This search varies the biaxial strain in the (0001) plane for Y2O3 (P-3m1). The target is a band gap of 4.63 eV, give or take 0.01 eV. The calculations use r2SCAN in the unnamed plane-wave code. We can run at 0, +0.8, +1.6 and +2.4 %. No other settings are possible.

The first run, at 0 %, gives 4.69 eV. The first run sat at the edge of the available settings. Its value came out too high. All remaining candidates lie on one side, and +1.6 % is next. It yields 4.57 eV. By a linear estimate, the target lies at about +0.80 %. The next run is at +0.8 %, the nearest available setting. It yields 4.63 eV. The tolerance is met, so the search ends. It took three runs in total.